AlB3As4 (Imm2): solving for the pressure at a wanted volume per atom

The aim is the pressure at which AlB3As4 (Imm2) has a volume per atom of 15.503 Å³ (tolerance 0.040 Å³). Runs were done with rev-vdW-DF2 in VASP 6.6.1. The setting can only take the values 0, 1.5, 3 and 4.5 GPa.

The initial calculation at 1.5 GPa gives 15.836 Å³. The value so far is too high. Since pressure lowers the volume per atom, the next setting to try is 3 GPa, which gives 15.598 Å³. Continuing in the same direction to 4.5 GPa gives 15.379 Å³. No setting hits the target. 3 GPa and 4.5 GPa are neighbours and bracket 15.503 Å³, but neither result is within the tolerance. The closest is 3 GPa, at 15.598 Å³. Linear interpolation between the two puts the target at about 3.7 GPa.

Below is the complete record of runs, in chronological order.

```
pressure (GPa),volume per atom (Å³)
1.5,15.836
3,15.598
4.5,15.379
```